Goal: a Young's modulus of 39.20 GPa (tolerance 0.80 GPa) for SnS2 (Fd-3m), by adjusting the share of S replaced by Se. Method: SevenNet-l3i5 in SevenNet. The available settings are limited to 0, 25, 62.5, 75 and 100 %, and I have no runs at any other value.

I started at 0 % and obtained 51.03 GPa.

I started at the end of the available range and got a value that was too high. That leaves only the settings on one side, and I continued with 25 %, which gave 45.07 GPa.

From a straight line through the last two runs I expected the target near 50 %. The run at 62.5 %, the nearest setting, gave 38.74 GPa.

The result lies within the tolerance of the target, so no further runs are needed.